This search targets a maximum zone-centre phonon frequency without LO shift of 287.00 cm⁻¹ (within 7.00 cm⁻¹) for ScCuTeO (Pmm2), varying the biaxial strain in the (001) plane. All runs use PBEsol in VASP. Runs can be performed at 0, +1, +2 and +3 %, but not at any intermediate setting.

At +2 %, the first result is 341.30 cm⁻¹. The value is above the target. A second run at +1 % is needed to find the direction, and gives 389.69 cm⁻¹. A straight line through the last two runs reaches the target at about +3.1 %. The nearest available setting, +3 %, gives 291.28 cm⁻¹. That result meets the target of 287.00 cm⁻¹ within the tolerance, and we stop after three runs.